Finding the biaxial strain in the (001) plane that gives Mn3CoNi4 (Cmmm) a target in-plane stress

Using PBE in VASP, I searched for the biaxial strain in the (001) plane that gives Mn3CoNi4 (Cmmm) an in-plane stress of 2.1 GPa, within 0.5 GPa. Only the settings -1.6, -0.8, +0.8 and +1.6 % can be calculated here.

My first run is at +1.6 % and yields 4.7 GPa. So far the result is too high, and more stretching needs more tensile stress. I therefore tried -0.8 % next and got -2.4 GPa. A linear estimate gives about +0.72 %. The nearest setting to that is +0.8 %, where the result is 2.4 GPa. With this, the search is done. The result is within the tolerance, and it took three runs.